## A crystal with a chosen Debye temperature among crystals of space group P4/nmm

We looked for a crystal among 14 crystals of space group P4/nmm whose Debye temperature is 298 K, within 10 K, calculating one candidate at a time using PET-OMat-S in UPET 0.3.1.

Below, each candidate is listed with its volume per atom as found in earlier calculations.

| candidate | volume per atom (Å³) |
|---|---|
| CoPt | 13.4 |
| ZnCr4Ga | 12.8 |
| InBi | 31.4 |
| SmCoPF | 14.5 |
| TiMnCo4Sn2 | 13.8 |
| LiBeSb | 18.0 |
| WSiGe | 14.6 |
| LaZn2GaAs | 20.6 |
| CoPdGe | 13.9 |
| ThAs2 | 24.3 |
| FeCoPtMo | 13.4 |
| LaMnBiO | 24.0 |
| NaGdInHg | 26.3 |
| LaCoNiGe2 | 17.4 |

For crystals of space group P4/nmm, previous calculations suggest a simple rule: where the volume per atom is larger, the Debye temperature is mostly lower. The next candidate is picked accordingly.

Starting with SmCoPF, the calculated Debye temperature is 434 K.

Since the value is too high, the next candidate should have a larger volume per atom. That is LaZn2GaAs, at 20.6 Å³, and it yields 222 K.

A straight-line estimate through the last two results lands at a volume per atom of about 18.4 Å³. Since LiBeSb, at 18.0 Å³, is closest among the rest, it was run next and gave 263 K.

A linear estimate from the last two results points to a volume per atom near 15.8 Å³. The closest remaining candidate is WSiGe, at 14.6 Å³, which yields 466 K.

A straight line through the last two results puts the target at a volume per atom of about 17.4 Å³. Of the crystals left, LaCoNiGe2 comes nearest (17.4 Å³), and it gives 299 K.

So this is the crystal we were after, and no further candidates need checking.